Which of 9 crystals that contain boron has an estimated Vickers hardness of 12.01 GPa, within 1.00 GPa? The estimated Vickers hardness is computed one candidate at a time with LDA in CP2K.

The volume per atom of every candidate is already known from previous calculations:

| candidate | volume per atom (Å³) |
|---|---|
| B3PN2 (I-4m2) | 7.444 |
| AlBP2 (R3m) | 15.492 |
| GaBP2 (R3m) | 15.355 |
| InBP2 (R3m) | 17.554 |
| GaB2P3 (Imm2) | 13.722 |
| InBSb2 (P-4m2) | 24.825 |
| GaBSbP (P3m1) | 18.580 |
| B4P3N (P-43m) | 9.826 |
| BN (zinc blende) | 5.750 |

The choice uses a trend from earlier results for crystals that contain boron: where the volume per atom is larger, the estimated Vickers hardness is mostly lower.

First candidate B4P3N, result 29.32 GPa. Since the value is too high, the next candidate is GaBP2, whose volume per atom is larger (15.355 Å³). Result: 12.62 GPa. That is the one, so no further candidates need to be checked.